Finding, among crystals of space group I-42d, a crystal that meets a required band gap

This section follows a search among 10 crystals of space group I-42d for a band gap of 2.2 eV, within 0.1 eV, in which the candidates are calculated one at a time with PBEsol in FLEUR.

The mean atomic mass is already known for every candidate and is listed in the table below.

```
candidate	mean atomic mass (u)
AlCuS2	38.66
B2PN	16.65
InCuSe2	84.08
AgGaS2	60.43
ZnSnSb2	106.90
ZnSnAs2	83.48
ZnSnP2	61.51
CaLa2S4	63.73
CdSnSb2	118.66
InBN2	38.41
```

Earlier results for crystals of space group I-42d show that those with a higher mean atomic mass mostly have a smaller band gap. This guides the choice among the candidates. The search starts with InCuSe2, and the result is 0.0 eV. Being too low, this points towards a lower mean atomic mass. The candidate B2PN, with a mean atomic mass of 16.65 u, gives 2.2 eV. This meets the target 2.2 eV within the tolerance, and the search among the crystals concludes after two runs.